It was to be determined at which pressure the minimum optical phonon frequency of HfSnSe2S2 (P3m1) comes to 36.89 cm⁻¹ within 0.50 cm⁻¹. Calculations were performed with CP2K 2026.2 at the optB88-vdW level. Runs are available at 0, 1, 2 and 4 GPa only.

Initially, 0 GPa was used, and 26.23 cm⁻¹ was obtained.

A value below the target was obtained in the first run, which used a setting at one end of the range. The search is therefore continued on the one remaining side, with 1 GPa. The result is 30.45 cm⁻¹.

Drawing a straight line through the last two points yields about 2.5 GPa for the target. The next run was therefore performed at 2 GPa, giving 35.05 cm⁻¹.

As the last step fell short in the correct direction, the next run was performed at 4 GPa. It gave 36.86 cm⁻¹.

This lies within the tolerance, and the search is ended.